For InF3 (R-3c), the question was which pressure would bring the mean nearest-neighbour distance to 2.070 Å, within 0.002 Å. Runs with AM05 in SIESTA were made to settle it. Calculations were limited to the settings 0, 5, 10 and 15 GPa.

We began at 0 GPa and obtained 2.103 Å. At this stage the value was too high. It is known that pressure usually brings the atoms closer together. The search therefore continued with 10 GPa, and the result was 2.069 Å. The search was finished after two runs: at 10 GPa, the value came to 2.069 Å.